Tuning the longitudinal speed of sound of GaAs (zinc blende) by biaxial strain in the (001) plane

For GaAs (zinc blende), we want the biaxial strain in the (001) plane at which its longitudinal speed of sound equals 5.006 km/s within 0.010 km/s. Runs with PBEsol in Quantum ESPRESSO settle this. Only the settings -4.5, -3, -1.5 and 0 % were available for the calculations.

The first run, at -3 %, gives 5.039 km/s. This is too high, but a single point does not show the direction, so we make a second run at -1.5 %. The result is 4.976 km/s. The settings -3 % and -1.5 % are neighbours, and the target of 5.006 km/s lies between their results, yet neither result falls within the tolerance. The closer of the two is -1.5 %, with 4.976 km/s. A straight line between the two results reaches 5.006 km/s at about -2.2 %.